This search looks for a crystal with a band gap of 0.56 eV, within 0.07 eV, among 9 films that contain tellurium. The band gap is calculated with PBE in GPAW, one candidate at a time. The table below gives the known mean nearest-neighbour distance of each candidate. The values are taken from earlier calculations.

```
candidate        crystal structure                     film  mean nearest-neighbour distance (Å)
NaScTeS(11-20)                 R3m                    6.0 Å                                 2.64
Cd2TeS(11-20)                    –   8 Å, Te at the surface                                 2.60
HgTe(110)                        –   7 Å, Te at the surface                                 2.82
MgTe(10-10)                      –  12 Å, Te at the surface                                 2.76
ZnCdTeSe(11-20)                R3m                    6.6 Å                                 2.53
CdSnTe2(11-20)                R-3m                    4.4 Å                                 2.85
ZrSnTe(100)                 P4/nmm                    6.2 Å                                 2.96
TlMo3Te3(10-10)             P6_3/m                    8.4 Å                                 2.83
MnCdTe2(100)                Pmn2_1                    6.9 Å                                 2.72
```

For films that contain tellurium, earlier results show a trend. Where the mean nearest-neighbour distance is larger, the band gap is mostly smaller. The choice of candidates follows this trend.

Candidate one is TlMo3Te3(10-10). It yields 0.00 eV. The value falls short of the target. A crystal with a smaller mean nearest-neighbour distance is chosen next: MnCdTe2(100), at 2.72 Å. It gives 0.52 eV. This is the crystal the search was looking for. It was found after two runs.